Target maximum zone-centre phonon frequency without LO shift: a search over crystals of four elements

Target: a maximum zone-centre phonon frequency without LO shift of 415 cm⁻¹, within 10 cm⁻¹, among 11 crystals of four elements. Candidates are computed one by one using MACE-MPA-0 in MACE 0.3.16.

The table lists the volume per atom of each candidate, taken from earlier calculations.

| candidate | volume per atom (Å³) |
|---|---|
| La2ScAlO6 (R-3) | 12.2 |
| ZrSi3Ge2N8 (Pm) | 12.3 |
| AlGa3Sb3As (Amm2) | 28.2 |
| MnCr2AuO4 (C2/m) | 12.5 |
| HfSi2SnC2 (P3m1) | 16.2 |
| InSb2BrO4 (P4/mmm) | 16.0 |
| Mg6Zn2BN (P4/mmm) | 16.7 |
| SrTa2SnO6 (P4/mmm) | 13.4 |
| Zn2BeHgS4 (P3m1) | 20.2 |
| AlGaAg2S4 (I-42m) | 21.9 |
| RbLaGe2O6 (P4/mmm) | 11.8 |

For crystals of four elements, earlier results mostly pair a larger volume per atom with a lower maximum zone-centre phonon frequency without LO shift, and this guides the search. Starting with La2ScAlO6, the maximum zone-centre phonon frequency without LO shift comes out as 678 cm⁻¹. Since the value is too high, we pick Zn2BeHgS4 with its larger volume per atom (20.2 Å³) and obtain 574 cm⁻¹. Too high. Next is AlGa3Sb3As, with the larger volume per atom of 28.2 Å³, giving 285 cm⁻¹. Below the target, hence AlGaAg2S4 next, whose volume per atom of 21.9 Å³ is smaller. Result: 409 cm⁻¹. That is within tolerance. This crystal is the one looked for, and the search ends.